## Screening crystals of space group C2 that contain nitrogen for a target bulk modulus

This search covers 14 crystals of space group C2 that contain nitrogen. The target bulk modulus is 245.86 GPa, within 9.00 GPa. Candidates are calculated one after the other with PET-OMAD-S in UPET 0.3.1. For each candidate, earlier calculations provide the formation energy. These values are listed below.

<table>
<tr><th>candidate</th><th>formation energy (eV/atom)</th></tr>
<tr><td>Hf3Ti3Mo2N4</td><td>-1.182</td></tr>
<tr><td>Ta2Zn3CdN6</td><td>-0.435</td></tr>
<tr><td>NbW2CN2</td><td>-0.630</td></tr>
<tr><td>Cu2NCl</td><td>0.276</td></tr>
<tr><td>Al2Ga4As3P2N</td><td>-0.393</td></tr>
<tr><td>Sc6AlGaN8</td><td>-1.714</td></tr>
<tr><td>Ta2Nb2AsN3</td><td>-0.776</td></tr>
<tr><td>Si2GeSn3N8</td><td>-0.289</td></tr>
<tr><td>Ta3NbN4</td><td>-1.294</td></tr>
<tr><td>Al3Ga3In2As6N2</td><td>-0.302</td></tr>
<tr><td>Ta3Nb3P4N2</td><td>-0.900</td></tr>
<tr><td>Ge3Sn3N8</td><td>0.053</td></tr>
<tr><td>TaNbN2</td><td>-1.294</td></tr>
<tr><td>Na3LiH8N4</td><td>-0.439</td></tr>
</table>

Among crystals of space group C2 that contain nitrogen, a higher formation energy mostly goes with a lower bulk modulus, according to earlier results. We use this to choose the next candidate. The search starts with Ta3NbN4. Result: 309.37 GPa. This is too high. The next choice is Ta2Nb2AsN3, whose formation energy is higher, at -0.776 eV/atom. It gives 245.68 GPa. It matches 245.86 GPa within the tolerance. The search ends with this crystal.